Using PET-OMat-S in UPET, the formation energy of 12 crystals that contain gallium is calculated one candidate at a time until one lies within 0.0500 eV/atom of -0.8081 eV/atom.

Earlier calculations give the mean nearest-neighbour distance for every candidate, as shown in the following table.

```
candidate    structure  mean nearest-neighbour distance (Å)
AlGaIn2As4        Pmm2                               2.5633
Al2GaN3         P6_3mc                               1.9154
GaAgTeSe          P4mm                               2.8913
Ga5As2P3           R3m                               2.4075
Al4Ga3As2N5        R3m                               2.0646
AlGa2In3As6         C2                               2.5494
MnGaNi2        Heusler                               2.5061
GaAgHg2Se3S         Cm                               2.4815
Al2GaIn2P5          Cm                               2.4178
Al6GaBN8         F-43m                               1.8181
Ga4InN5           R-3m                               2.1674
Mn2Al2GaPb        P4mm                               2.6136
```

Earlier results for crystals that contain gallium show that those with a larger mean nearest-neighbour distance mostly have a higher formation energy. This trend guides the choice of candidates.

1. The first candidate is Al2GaIn2P5, with a formation energy of -0.4194 eV/atom.
2. The result exceeds the target. The next candidate therefore has a smaller mean nearest-neighbour distance: Ga4InN5 (2.1674 Å), which gives 0.0554 eV/atom.
3. Against the rule of thumb, the value for Ga4InN5 departs from the target. The mean nearest-neighbour distance is therefore only a partial guide, and the search continues. Being above the target, this calls for a smaller mean nearest-neighbour distance. Al2GaN3, at 1.9154 Å, gives -1.1442 eV/atom.
4. From a straight line through the two latest results, the target corresponds to a mean nearest-neighbour distance of roughly 1.9860 Å. Among the remaining crystals, Al4Ga3As2N5 (2.0646 Å) is closest. Its result is -0.7877 eV/atom.

The crystal matches the target value -0.8081 eV/atom within the tolerance, which ends the search.